The Fermi velocity of crystals of space group R3m and the choice of a suitable crystal

From 13 crystals of space group R3m, a crystal is to be identified whose Fermi velocity is 5.212 ×10⁵ m/s, within 0.200 ×10⁵ m/s. The Fermi velocity is obtained one candidate at a time from AM05 calculations in SIESTA. The values of mean nearest-neighbour distance from earlier calculations are collected in the following table.

| candidate | mean nearest-neighbour distance (Å) |
|---|---|
| AuSbAsCl | 2.75 |
| AuSbAsI | 2.85 |
| NaTiBrN | 2.37 |
| SnPbBiP | 2.79 |
| MnZnSeS | 2.56 |
| WMoN | 2.14 |
| CuBiSe2 | 2.57 |
| GaAuTeSe | 2.53 |
| AuSbAsBr | 2.79 |
| CuBiTe2 | 2.73 |
| SnPbBiAs | 2.87 |
| CoPdSO | 2.02 |
| InTe3 | 3.06 |

The choice is guided by earlier results for crystals of space group R3m: where the mean nearest-neighbour distance is larger, the Fermi velocity is mostly higher as well. The first crystal calculated is MnZnSeS, with a result of 2.772 ×10⁵ m/s. To raise the result, the search moves to a larger mean nearest-neighbour distance: InTe3, with 3.06 Å, gives 5.399 ×10⁵ m/s. At 5.399 ×10⁵ m/s, the result for InTe3 meets the target of 5.212 ×10⁵ m/s, and the search is complete after two runs.